The question is which pressure gives Ge3C5 (Cm) a lattice parameter b of 3.134 Å, within 0.002 Å. Runs at several settings with optB88-vdW in SIESTA answer it. For reference, the available settings are 0, 1.5, 3 and 6 GPa, and no others.

A first run is made at 0 GPa. The result is 3.155 Å.

A value that is too high calls for a change of setting, and pressure usually shortens the lattice parameters. The next choice is 1.5 GPa, with a result of 3.144 Å.

The last two points define a straight line that meets the target at about 2.9 GPa. At 3 GPa, the closest available setting, the value is 3.135 Å.

That is close enough to the target of 3.134 Å, and the search stops here.